**Finding the share of Te replaced by Se at which Pb2TeS (R-3m) reaches a given band gap**

The question is at which share of Te replaced by Se the band gap of Pb2TeS (R-3m) reaches 0.41 eV, within 0.01 eV. I answered it with PBEsol calculations in VASP. The setup allows runs at 0, 33.3, 66.7 and 100 % and at no other settings.

Run one, at 100 %: 0.18 eV. With the first run at the limit of the range giving a value that was too low, every remaining setting lies on one side of it. Next in line was 66.7 %, which gave 0.23 eV.

Since the last step helped but not enough, the next setting is 0 %, which gives 0.41 eV. That is within the tolerance of the target, so the search ends here.

Below is each run mentioned so far, in the sequence in which it was carried out.

| share replaced (%) | band gap (eV) |
|---|---|
| 100 | 0.18 |
| 66.7 | 0.23 |
| 0 | 0.41 |